Finding a target maximum atomic spin moment among crystals that contain iron

Goal: a maximum atomic spin moment of 3.08 μB, within 0.02 μB. Candidates: 8 crystals that contain iron. Method: r2SCAN+rVV10 in VASP 6.6.1, one candidate per run.

Earlier calculations give the mean nearest-neighbour distance of each candidate:

| candidate | structure | mean nearest-neighbour distance (Å) |
|---|---|---|
| LaFeTe3 | cubic perovskite | 2.830 |
| MnFe3 | Cu3Au type | 2.615 |
| FePd | CsCl type | 2.624 |
| Ga2Fe2Se5 | P-3m1 | 2.448 |
| Fe3Pd | Cu3Au type | 2.631 |
| Lu2Al3Fe | R-3m | 2.799 |
| Ga2Fe2Te5 | P-3m1 | 2.656 |
| FePt | CsCl type | 2.635 |

Earlier results for crystals that contain iron show that a larger mean nearest-neighbour distance mostly goes with a smaller maximum atomic spin moment. This guides the choice.

First candidate: Lu2Al3Fe. Result: 2.67 μB. The result is below the target. Next: a crystal with a smaller mean nearest-neighbour distance, namely MnFe3 (2.615 Å). Result: 3.57 μB. Above the target. Next candidate: Ga2Fe2Te5, with a larger mean nearest-neighbour distance of 2.656 Å. Result: 3.29 μB. Result: no match. By the search rule and the data so far, the mean nearest-neighbour distance should lie between 2.656 Å and 2.799 Å. The remaining candidates all fall outside this range. Closest result: Ga2Fe2Te5, with 3.29 μB.